This search covers 16 crystals that contain lithium. The target is a Drude plasma energy of 6.07 eV, within 0.10 eV. We run PBEsol in GPAW 26.7.0 for one candidate at a time. Here is the volume per atom for each candidate, taken from earlier calculations.

| candidate | volume per atom (Å³) |
|---|---|
| Li2Sn (antifluorite) | 22.8 |
| LiCu (P4/mmm) | 12.5 |
| Li2Pt (P6/mmm) | 13.5 |
| Li2InCu (Heusler) | 15.0 |
| KLi3 (Fm-3m) | 32.0 |
| LiCu3 (Cu3Au type) | 11.6 |
| Li2GaRh (F-43m) | 13.1 |
| Li2GaAu (F-43m) | 14.7 |
| Li2GaIr (F-43m) | 13.1 |
| K3Li (Fm-3m) | 55.1 |
| LiY2Ru (Heusler) | 20.2 |
| Li2GaPd (F-43m) | 13.7 |
| Li2PtSb (F-43m) | 15.5 |
| LiIn2Ru (Heusler) | 16.5 |
| SrLi (CsCl type) | 36.9 |
| LiHg2 (P6/mmm) | 20.8 |

We use a trend from earlier results. In crystals that contain lithium, a larger volume per atom usually comes with a lower Drude plasma energy.

We start with Li2Sn. Its Drude plasma energy comes out as 5.78 eV.

The value is below the target. So the next crystal should have a smaller volume per atom. LiY2Ru has 20.2 Å³, and it gives 4.41 eV.

For LiY2Ru, the value went the wrong way. The rule of thumb does not hold here. The volume per atom is not the only factor. The search goes on. Being below the target, this points to a crystal with a smaller volume per atom, and LiCu, at 12.5 Å³, yields 7.72 eV.

We draw a straight line through the last two results. It points to a volume per atom of about 16.3 Å³. The closest remaining crystal is LiIn2Ru (16.5 Å³). Its result is 6.02 eV.

So this crystal is the one we wanted. We stop.